This part of the report searches 14 films that contain oxygen for one with an electron affinity of 1.721 eV, within 0.100 eV, and the electron affinity of each candidate is calculated in turn with PBEsol in VASP.

From earlier calculations, the band gap is available for every candidate, as shown in the following table.

```
candidate,crystal structure,film,band gap (eV)
HfTiTeO3(001),–,"7 Å, Te at the surface",0.49
Al2SiGeO7(010),Cm,7.8 Å,2.87
ZrTiO4(001),P2/c,7.6 Å,2.43
Mg4ZnO5(110),I4/m,18.9 Å,2.52
MgSnO2(010),P2_1/m,5.3 Å,1.46
Sr2MgWO6(100),I4/m,5.6 Å,2.73
Ba2LaNbO6(010),C2/m,6.1 Å,2.35
ZnWO4(001),P2/c,7.4 Å,2.04
MgSiO3(001),C2/m,16.5 Å,2.77
AlAgO2(11-20),R-3m,7.2 Å,1.46
LaTaO4(001),P2_1/c,7.6 Å,4.01
YCuSO(11-20),R3m,7.6 Å,1.67
Mg2ZnO3(11-20),P-3m1,4.5 Å,0.48
BeO(001),P4_2/mnm,13.4 Å,5.53
```

Since earlier results for films that contain oxygen show that a larger band gap generally comes with a smaller electron affinity, this was used as a guide in the search.

I started with Mg2ZnO3(11-20), and its electron affinity comes out as 3.848 eV.

The result is too high, which points to a larger band gap. The next candidate is therefore MgSiO3(001), with a band gap of 2.77 eV, and it gives 3.309 eV.

The value is above the target, so the search moves to a candidate with a larger band gap. This is BeO(001), whose band gap is 5.53 eV, and it gives 1.504 eV.

This is too low, so the next candidate should have a smaller band gap: LaTaO4(001), with a band gap of 4.01 eV, which gives 1.715 eV.

This meets the target of 1.721 eV within the tolerance, so the search ends with this crystal after four runs.